# Tuning the minimum direct gap of La2LuYO6 (P2_1/c) by biaxial strain in the (001) plane

We search for the biaxial strain in the (001) plane that brings the minimum direct gap of La2LuYO6 (P2_1/c) to 4.226 eV. The tolerance is 0.010 eV. All runs use PBE in VASP 6.6.1. Runs are possible only at 0, +1, +2 and +3 %.

At 0 %, the first run yields 4.482 eV. The first run at an extreme setting gave a value that was too high. This leaves settings on one side only. We therefore try +2 %. The result is 4.300 eV. A straight line through the last two runs reaches the target at about +2.8 %. The nearest available setting is +3 %. It gives 4.225 eV. This falls within the tolerance of the target value, 4.226 eV. The search ends after three runs.